# The defect formation energy of point defects in crystals that contain zinc and the search for a target value

This section identifies which of 15 point defects in crystals that contain zinc has a defect formation energy of 6.406 eV, within 0.200 eV. We calculated candidates one by one with MACE-MPA-0+D3(BJ) in MACE 0.3.16. The table below lists the outward shift of the neighbours of each candidate from earlier calculations.

```json
[
  {"candidate": "TiZn", "crystal structure": "CsCl type", "defect": "Zn vacancy, cell of 31 atoms", "mean outward shift of neighbours (Å)": -0.1},
  {"candidate": "Zn2CdHg3Se3S3", "crystal structure": "P31m", "defect": "S vacancy (next to 1 Cd and 3 Hg), cell of 35 atoms", "mean outward shift of neighbours (Å)": -0.4},
  {"candidate": "MgZnCdO3", "crystal structure": "Cm", "defect": "O vacancy (next to 2 Cd, 1 Mg and 1 Zn), cell of 35 atoms", "mean outward shift of neighbours (Å)": -0.1},
  {"candidate": "MgZn4O5", "crystal structure": "R3m", "defect": "O vacancy (site 2 of 5), cell of 29 atoms", "mean outward shift of neighbours (Å)": -0.2},
  {"candidate": "Zn2CdO3", "crystal structure": "Cmc2_1", "defect": "O vacancy (site 2 of 3), cell of 23 atoms", "mean outward shift of neighbours (Å)": -0.2},
  {"candidate": "MgZnSeS", "crystal structure": "P3m1", "defect": "Mg vacancy, cell of 35 atoms", "mean outward shift of neighbours (Å)": -0.2},
  {"candidate": "ZnCd3Te2Se2", "crystal structure": "Cmm2", "defect": "Zn vacancy, cell of 31 atoms", "mean outward shift of neighbours (Å)": -0.2},
  {"candidate": "Zn2SeS", "crystal structure": "P-4m2", "defect": "S-on-Se antisite, cell of 32 atoms", "mean outward shift of neighbours (Å)": -0.1},
  {"candidate": "Mg2ZnO3", "crystal structure": "Immm", "defect": "Zn vacancy, cell of 29 atoms", "mean outward shift of neighbours (Å)": 0.1},
  {"candidate": "LiNbZnO4", "crystal structure": "P4_122", "defect": "Zn vacancy, cell of 27 atoms", "mean outward shift of neighbours (Å)": 0.1},
  {"candidate": "MgZnCd2O4", "crystal structure": "R3m", "defect": "Cd vacancy (site 2 of 2), cell of 31 atoms", "mean outward shift of neighbours (Å)": 0.0},
  {"candidate": "ZnI2O6", "crystal structure": "P3", "defect": "I vacancy (site 2 of 2), cell of 26 atoms", "mean outward shift of neighbours (Å)": 0.4},
  {"candidate": "ZnHgSeS", "crystal structure": "R3m", "defect": "Hg vacancy (site 2 of 4), cell of 47 atoms", "mean outward shift of neighbours (Å)": -0.4},
  {"candidate": "MgZnO2", "crystal structure": "R-3m", "defect": "Mg vacancy, cell of 31 atoms", "mean outward shift of neighbours (Å)": 0.1},
  {"candidate": "Zn5Te3S2", "crystal structure": "R3m", "defect": "Zn vacancy (site 2 of 5), cell of 29 atoms", "mean outward shift of neighbours (Å)": -0.3}
]
```

We guided the choice by a trend seen in earlier results for point defects in crystals that contain zinc. Those with a larger outward shift of the neighbours mostly show a higher defect formation energy. The first calculation, for the Zn vacancy in LiNbZnO4, gives 5.121 eV. The value is too low. The next candidate, the I vacancy in ZnI2O6, has a larger outward shift of the neighbours of 0.4 Å and gives 6.252 eV. The result lies within the tolerance. This crystal is the one sought for a target of 6.406 eV, found after two runs.